The goal is the biaxial strain in the (001) plane at which AlGa3In4N8 (Pm) has a volume per atom of 13.465 Å³, to within 0.030 Å³. Runs use PBE in VASP. Settings available for runs: -2, -1, 0, +1 and +2 %. Intermediate values are not covered.

At 0 %, the calculation gives 13.630 Å³. The current result is too high, and stretching a crystal usually gives it more volume. The search therefore moves to −2 % and obtains 13.307 Å³. A linear estimate from the last two points puts the target near −1.0 %. We run at −1 %, the closest setting, and get 13.468 Å³. That is close enough to the target of 13.465 Å³, and no further runs are needed.

The table below lists all runs described above, in the order in which they were made.

```
strain (%)  volume per atom (Å³)
0                         13.630
−2                        13.307
−1                        13.468
```